# Looking among crystals of space group P-42m for one with a given effective electron mass

Among 10 crystals of space group P-42m, which one reaches an effective electron mass of 0.280 mₑ, within 0.030 mₑ? Candidates are calculated one by one with r2SCAN in the unnamed plane-wave code. For each candidate, the band gap is available from earlier calculations:

| candidate | band gap (eV) |
|---|---|
| Al4SbAs2P | 1.0 |
| LiTaCu2S4 | 2.1 |
| HfGe3O8 | 2.5 |
| CaAl2Te4 | 1.6 |
| Ga2HgS4 | 1.7 |
| LiTaCu2Se4 | 1.7 |
| In2HgS4 | 1.5 |
| Sc2HgS4 | 1.8 |
| LiTaCu2Te4 | 1.3 |
| Mg5CdAs4 | 0.6 |

For crystals of space group P-42m, earlier results suggest that a larger band gap usually comes with a larger effective electron mass, so the choice follows that trend.

For Al4SbAs2P, the first candidate, the calculation gives 0.223 mₑ. The value falls short, so the choice falls on In2HgS4, which has a larger band gap of 1.5 eV. It gives 0.179 mₑ. That moved away from the target for In2HgS4, so the rule based on band gap clearly has limits. To bring the value up, CaAl2Te4 is next, as its band gap is larger (1.6 eV). The result is 0.233 mₑ. To bring the value up, Ga2HgS4 is next, as its band gap is larger (1.7 eV). The result is 0.183 mₑ. Against expectation, Ga2HgS4 lands further from the target, which shows that band gap isn't the only factor. With the last result too low, Sc2HgS4 follows (band gap 1.8 eV, which is larger), and it gives 0.291 mₑ. Close enough: this is the crystal that was wanted.